### A screen of crystals of two elements by maximum zone-centre phonon frequency without LO shift

We look for a crystal with a maximum zone-centre phonon frequency without LO shift of 218.48 cm⁻¹, allowing 10.00 cm⁻¹, among 13 crystals of two elements. One candidate at a time is calculated with PBE+rVV10L in VASP. Before the search begins, the mean atomic mass is already available for every candidate, as shown below.

| candidate | structure | mean atomic mass (u) |
|---|---|---|
| NiGe | CsCl type | 65.7 |
| HfSe2 | CdI2 type | 112.1 |
| SnO | P4/nmm | 67.4 |
| La3In | Cu3Au type | 132.9 |
| AlCu | P4/mmm | 45.3 |
| AuSn3 | Cu3Au type | 138.3 |
| Al2Pt | antifluorite | 83.0 |
| Ag3Au | Cu3Au type | 130.1 |
| InN | rock salt | 64.4 |
| ZrSe2 | CdI2 type | 83.1 |
| LiRh | WC type | 54.9 |
| SnSe2 | CdI2 type | 92.2 |
| WO3 | ReO3 type | 58.0 |

Earlier data on crystals of two elements show a tendency that helps here. Those with a higher mean atomic mass mostly have a lower maximum zone-centre phonon frequency without LO shift, and the next candidate is chosen accordingly.

We begin with La3In. Its maximum zone-centre phonon frequency without LO shift comes out as 103.50 cm⁻¹. The result falls short, and the next choice is HfSe2, whose mean atomic mass of 112.1 u is lower. It yields 214.61 cm⁻¹. That is within the tolerance of the target, and this crystal is the one we wanted.